Target: a volume per atom of 9.43 Å³ for Li2Al3AgO6 (C2/m), within 0.02 Å³. Calculations with PBE in VASP search over biaxial strain in the (001) plane. Runs can be made at -2.4, -1.6, -0.8 and 0 % and at no other settings.

At -2.4 %, the result is 9.22 Å³. It is known that stretching a crystal usually gives it more volume. With the current value too low, the next setting is -1.6 %, giving 9.31 Å³. A linear estimate from the last two runs puts the target near -0.53 %. The closest setting, -0.8 %, yields 9.40 Å³. The step helped but fell short. A run further on, at 0 %, yields 9.48 Å³. No setting meets the target of 9.43 Å³. It lies between the results of the neighbouring settings -0.8 % and 0 %, but neither is within tolerance. The closest is -0.8 %, at 9.40 Å³. A straight line between the two results reaches the target at about -0.50 %.